A screen of crystals of space group P6_3/mmc by band gap

This page records a search among 10 crystals of space group P6_3/mmc for a band gap of 3.353 eV (tolerance 0.070 eV). Each candidate was calculated individually with LDA (VWN) as implemented in FLEUR. Before these calculations, all structures were relaxed with rev-vdW-DF2. The mean atomic mass is available for all candidates and is tabulated here.

```
candidate  mean atomic mass (u)
Cr2SbP2                    57.5
GaP                        50.3
BN                         12.4
GeC                        42.3
SiC                        20.0
MnTe2                     103.4
MoS2                       53.4
WSe2                      113.9
AlN                        20.5
W2SbP2                    110.3
```

Among crystals of space group P6_3/mmc, a higher mean atomic mass has in earlier results mostly gone together with a smaller band gap, and the search makes use of this.

For W2SbP2, the first candidate, the calculated band gap is 0.000 eV.

The next candidate is BN, selected for its lower mean atomic mass of 12.4 u, since the previous value was too low. Its result is 3.357 eV.

This is the crystal that was looked for, and the search concludes after two runs.